A band gap of 6.19 eV, within 0.10 eV, was sought among 12 crystals that contain oxygen by calculating one candidate at a time with HSE06 in VASP. The following table gives the formation energy of the candidates, taken from earlier calculations.

```
candidate	structure	formation energy (eV/atom)
La2ScAlO6	R-3	-3.60
MgGeO3	R-3	-2.25
Mg2Al3GaO8	R-3m	-2.92
YCuO2	P6_3/mmc	-2.59
MgVSbO6	Cm	-2.06
KNaNb2O6	P4/mmm	-2.63
Ba3ZrTi2O9	P-3m1	-3.34
Mg2V2O7	C2/m	-2.67
SrZnO2	R-3m	-2.06
YNbO4	I4_1/a	-3.37
ZnSnO3	I4/mcm	-1.27
NaTaO3	R3c	-2.76
```

In the search, use was made of the tendency, seen in earlier results for crystals that contain oxygen, of a higher formation energy to go mostly with a smaller band gap.

The first candidate is MgGeO3, whose band gap was calculated as 6.02 eV. As the value fell short of the target, YCuO2, whose formation energy is lower at −2.59 eV/atom, was calculated next and gave 4.01 eV. Against the rule of thumb, YCuO2 led away from the target. The formation energy is thus not the sole factor, and further candidates were considered. A crystal with a lower formation energy was needed after this low value, and La2ScAlO6, at −3.60 eV/atom, was calculated, giving 6.20 eV. With this, the sought crystal was found after three runs in total.